The task is to find, among 13 crystals that contain germanium, a crystal whose formation energy is -2.3331 eV/atom within 0.1000 eV/atom. Calculations with PBEsol in the unnamed code treat one candidate after another.

The table lists the mean nearest-neighbour distance of every candidate, taken from earlier calculations.

| candidate | structure | mean nearest-neighbour distance (Å) |
|---|---|---|
| Ge5Sn | R32 | 2.93 |
| ZrSiGe2O8 | Cmm2 | 1.85 |
| ZrGeO4 | C2/m | 1.84 |
| GeSnTe2 | Fd-3m | 3.01 |
| ZrSiGe2O8 | P3m1 | 1.70 |
| NbRuGe2 | I-4m2 | 2.62 |
| Si9GeSnC | Cm | 2.23 |
| Pd3Pt3SiGe2 | Pm | 2.47 |
| Fe2SiGe3 | I4mm | 2.40 |
| Ge4TeS3 | R-3m | 2.72 |
| Li2WGeO6 | P4/m | 1.98 |
| GeSnPb2 | P3m1 | 2.76 |
| Hf4Si3Ge | P2/m | 2.70 |

Earlier results for crystals that contain germanium show that those with a larger mean nearest-neighbour distance mostly have a higher formation energy. This guides the choice among the candidates.

For Si9GeSnC, calculated first, the result is 0.2137 eV/atom. Since the value exceeds the target, ZrSiGe2O8 (P3m1) follows, with a smaller mean nearest-neighbour distance of 1.70 Å. It yields -2.2744 eV/atom. That settles the search: this crystal is the one wanted.